Volume per atom among crystals of space group P1 that contain bromine

This section looks for a volume per atom of 35.56 Å³, to within 0.60 Å³, among 10 crystals of space group P1 that contain bromine. The volume per atom of each candidate is computed separately with PBE in VASP 6.6.1.

For all candidates, the mean atomic mass is known in advance:

```
candidate,mean atomic mass (u)
RbBr,83
KPrBr4,83
TaBr5,97
NaTbBr4,84
TiBr3,72
Mg2Br3,58
SnH2Br2,56
Be3Br,27
ZrBr3,83
ScHBr2,51
```

Earlier results for crystals of space group P1 that contain bromine show that those with a higher mean atomic mass mostly have a larger volume per atom. This trend guides the choice of candidates.

We start with SnH2Br2, which gives 32.56 Å³. This is too low, so a crystal with a higher mean atomic mass is next: Mg2Br3, with a mean atomic mass of 58 u. It gives 31.01 Å³. Against the rule of thumb, the value for Mg2Br3 departs from the target. The mean atomic mass is therefore only a partial guide, and the search continues. Being below the target, this calls for a higher mean atomic mass. TiBr3, at 72 u, gives 35.24 Å³. The crystal matches the target value 35.56 Å³ within the tolerance, which ends the search.